### Search over share of Ca replaced by Li for a target volume per atom in Ca (fcc)

Objective: a volume per atom of 26.173 Å³ ± 1.000 Å³ for Ca (fcc), reached by adjusting the share of Ca replaced by Li. Method: PBEsol, run in VASP 6.6.1. Calculations are restricted to the settings 0, 25, 50, 75 and 100 %.

A first run at 25 % gives a value of 36.120 Å³. The result lies above the target. A second run at 75 % is made to find the direction and yields 26.530 Å³. The search ends at 75 %, where the value is 26.530 Å³. Two runs were needed.